# Search over biaxial strain in the (0001) plane for a prescribed density of Mg2CdAsP (P3m1)

At which biaxial strain in the (0001) plane does Mg2CdAsP (P3m1) attain a density of 4.055 g/cm³, within a tolerance of 0.010 g/cm³? Calculations with PBE in GPAW 26.7.0 are used to answer this. Runs can be carried out at -1.2, 0, +1.2 and +2.4 % only.

A first calculation is carried out at -1.2 %. It gives 4.254 g/cm³.

The present value is too high. As stretching a crystal usually lowers its density, the appropriate next setting is 0 %. The calculation at this setting gives 4.186 g/cm³.

From the last two points, a linear estimate puts the target at roughly +2.3 %. Using +2.4 %, the nearest available setting, the calculation gives 4.054 g/cm³.

The deviation from 4.055 g/cm³ is within the tolerance. The search is therefore complete after three runs.